To find which of 15 crystals of space group P4/mmm that contain indium has an elastic constant C33 of 56.4 GPa within 10.0 GPa, calculations with PET-OMAD-S in UPET 0.3.1 were carried out candidate by candidate.

For each candidate, the mean nearest-neighbour distance is known from previous calculations and is shown in the table below.

| candidate | mean nearest-neighbour distance (Å) |
|---|---|
| Ti6AlInC2 | 2.2520 |
| Zn4InAs3 | 2.6254 |
| YAl2InAs4 | 2.7282 |
| Al7In | 2.8488 |
| La6MgIn | 3.5102 |
| ScInN2 | 2.2766 |
| Y6InPbC2 | 2.6258 |
| Li2InAs | 2.7533 |
| YInN2 | 2.3846 |
| Li2InPb | 2.9724 |
| Y2InPdGe4 | 2.9406 |
| InTlSeS | 2.8585 |
| InAg6Sn | 2.9333 |
| GaInTe2 | 2.9916 |
| Sr2VInO6 | 2.0892 |

In the search, use was made of the tendency, seen in earlier results for crystals of space group P4/mmm that contain indium, of a larger mean nearest-neighbour distance to go mostly with a lower elastic constant C33. The first candidate is Y6InPbC2, whose elastic constant C33 was calculated as 176.6 GPa. The target having been exceeded, GaInTe2 was chosen for its larger mean nearest-neighbour distance of 2.9916 Å. Its calculation gave 81.2 GPa. Too high a result led to the choice of a crystal with a larger mean nearest-neighbour distance, namely La6MgIn (3.5102 Å), which yielded 50.1 GPa. The search was accordingly concluded, this crystal being the one that was looked for.